### The thickness of a hydrogen-capped film with (11-20) faces needed for a chosen minimum direct gap in Si (P6_3/mmc)

For Si (P6_3/mmc), which thickness of a hydrogen-capped film with (11-20) faces brings the minimum direct gap to 3.10 eV, within 0.08 eV? We calculate it with PBEsol, using GPAW 26.7.0. The settings we can actually compute are 3.8, 5.7, 7.7 and 9.6 Å, and no others.

We start at 7.7 Å and get 1.87 eV. This is below the target, and one run is not enough to know which way to move. At 9.6 Å the result is 1.52 eV. That step went the wrong way, so we try 5.7 Å, on the other side. It gives 2.27 eV. Right direction, too short a step. At 3.8 Å, further on, we get 3.08 eV. This is close enough to 3.10 eV, within the tolerance. The search ends after four runs.